A survey of bismuth-doped crystals in pursuit of a target substitution energy

One at a time, 11 bismuth-doped crystals are examined with SevenNet-0+D3(BJ) in SevenNet 0.13.0 to find a crystal whose substitution energy comes to 1.671 eV, within 0.200 eV.

The table below lists the candidates together with their distance to the site's neighbours, as obtained in earlier calculations.

| candidate | crystal structure | defect | mean distance to neighbours (Å) |
|---|---|---|---|
| WMoSe2S2 | P3m1 | Bi-doped, cell of 24 atoms | 2.7360 |
| In4TeSe2S | P3m1 | Bi-doped, cell of 32 atoms | 2.9115 |
| CaMgSi2O6 | C2/c | Bi-doped, cell of 40 atoms | 2.3498 |
| ZrHfS4 | C2/m | Bi-doped, cell of 36 atoms | 2.7349 |
| TiSn2Se3S3 | P3m1 | Bi-doped, cell of 36 atoms | 2.7668 |
| SiS2 | P2_1/c | Bi-doped, cell of 36 atoms | 2.6625 |
| Mg2SiSnN4 | I-4 | Bi-doped, cell of 32 atoms | 2.3023 |
| ZrSnSe4 | P-3m1 | Bi-doped, cell of 24 atoms | 2.8552 |
| Si2GeN4 | Cc | Bi-doped, cell of 28 atoms | 2.1329 |
| Ga4TeSeS2 | P3m1 | Bi-doped, cell of 32 atoms | 2.7767 |
| K2BaMgP2O8 | P-3m1 | Bi-doped, cell of 42 atoms | 1.9946 |

The choice of candidates is guided by a trend seen in earlier results for bismuth-doped crystals, in which a larger distance to the site's neighbours is mostly accompanied by a lower substitution energy.

Beginning with Bi-doped Mg2SiSnN4, the substitution energy is found to be 3.769 eV. The result exceeds the target, and the search turns to a larger distance to the site's neighbours. The choice is Bi-doped ZrHfS4, at 2.7349 Å, which yields 4.276 eV. The result for Bi-doped ZrHfS4 moved away from the target, against the rule of thumb, so the distance to the site's neighbours is evidently not all that counts. The search continues. With the value above the target, Bi-doped In4TeSe2S is chosen for its larger distance to the site's neighbours of 2.9115 Å. Its result is 1.049 eV. Linear estimation gives a distance to the site's neighbours of about 2.8775 Å for the target. Among the candidates left, Bi-doped ZrSnSe4 lies nearest at 2.8552 Å, and its result is 0.665 eV. Here the rule of thumb fails: Bi-doped ZrSnSe4 moves the result away from the target, showing that the distance to the site's neighbours does not tell the whole story. The search carries on. Since the value is too low, the next candidate should have a smaller distance to the site's neighbours. Bi-doped WMoSe2S2, with 2.7360 Å, gives 1.727 eV. With this value close to 1.671 eV, the search has found its crystal after five runs.